Screening crystals that contain indium for a chosen band gap

The problem is to find which of 9 crystals that contain indium has a band gap of 0.8 eV, within 0.1 eV. The band gap is calculated with r2SCAN+D4 in VASP 6.6.1, for one candidate at a time. Earlier work has established the mean nearest-neighbour distance of all candidates. The values are as follows.

| candidate | structure | mean nearest-neighbour distance (Å) |
|---|---|---|
| AgInTe2 | P-4m2 | 2.78 |
| InP | wurtzite | 2.55 |
| InSe | P6_3/mmc | 2.65 |
| InHO2 | Pmn2_1 | 1.43 |
| In3Sb2N | Immm | 2.56 |
| InAg | P4/mmm | 3.04 |
| GaInTeSe | Pm | 2.57 |
| In2SeS | P-6m2 | 2.59 |
| InAu2Bi3 | P4/mmm | 3.16 |

Among crystals that contain indium, a larger mean nearest-neighbour distance has mostly gone together with a smaller band gap in earlier results. We use this tendency to choose among the candidates.

We begin with In2SeS, for which the calculation gives 1.0 eV. Too high a value calls for a larger mean nearest-neighbour distance. The next candidate is InSe, at 2.65 Å, and it yields 0.9 eV. This meets the requirement, and the search is complete after two runs.